## Screening of crystals that contain silver with respect to effective hole mass

Among 11 crystals that contain silver, the one with an effective hole mass of 0.606 mₑ, within 0.040 mₑ, was sought. The effective hole mass was calculated for one candidate at a time at the r2SCAN level with VASP.

The following table lists the candidates together with their band gap, taken from earlier calculations.

```
candidate      structure  band gap (eV)
CaAg2S2            P-3m1           1.26
Sc4Cu3AgO8          R-3m           2.43
Ag3SnP7           P2_1/m           0.72
NaIn2AgSe4           I-4           1.10
Ag3PO3               R3c           1.33
ZnAg2SiS4          I-42m           1.66
LiScAg2Cl6         Fm-3m           2.19
Ag2SiPbO4          P-6m2           0.82
Ag2WSnO6             R-3           2.31
GaInCd4Ag2Se8       Amm2           0.73
GaCd2AgS4          I-42m           1.43
```

The choice of the next candidate was based on earlier results for crystals that contain silver, according to which a larger band gap is mostly accompanied by a larger effective hole mass. A value of 1.971 mₑ was obtained for the first candidate, Ag2WSnO6. As the value was too high, Ag3SnP7 was taken next because of its smaller band gap of 0.72 eV. A value of 0.572 mₑ was obtained. Agreement within the tolerance was thereby obtained, and the search among the crystals was ended after two runs.